For MgZn4O5 (Cm), the share of Zn replaced by Cd is varied until the density lies within 0.040 g/cm³ of 5.730 g/cm³. The density at each setting is calculated with SevenNet-0 in SevenNet. Runs are available only at 0, 25, 50, 75 and 100 %.

The first run, at 0 %, gives 4.903 g/cm³. The starting run, at the edge of the range, returned a value below the target. This leaves settings on a single side. The run with 25 % follows and yields 5.196 g/cm³. A linear estimate from the last two runs puts the target near 71 %. The closest setting available is 75 %, and it yields 5.609 g/cm³. The last two results, joined by a straight line, point to about 90 %. We run the nearest available setting, 100 %, and obtain 5.749 g/cm³. The value falls inside the tolerance, and the search ends here.